**Setting the basal-plane Drude plasma energy of TiC (rock salt) by varying the biaxial strain in the (001) plane**

We look for the biaxial strain in the (001) plane that brings the basal-plane Drude plasma energy of TiC (rock salt) to 3.522 eV, allowing a tolerance of 0.005 eV. The calculations use optB88-vdW in VASP. Before these calculations, the structures were relaxed using PBEsol, which is not the method used for the values here. Calculations are available only at -1.6, -0.8, +0.8 and +1.6 %, so the answer has to be one of these settings.

The first run, at −1.6 %, gives 3.628 eV. Starting from the end of the range gave a value that was too high. That leaves settings on one side only. With −0.8 % the result is 3.585 eV. The linear estimate from the last two runs is about +0.37 %. The nearest setting we can use is +0.8 %, giving 3.534 eV. We are closer but not there yet. Going further, to +1.6 %, yields 3.519 eV. This is within the tolerance, so the search ends here. Interpolation between the calculated points puts the setting for exactly 3.522 eV at about +1.440 %.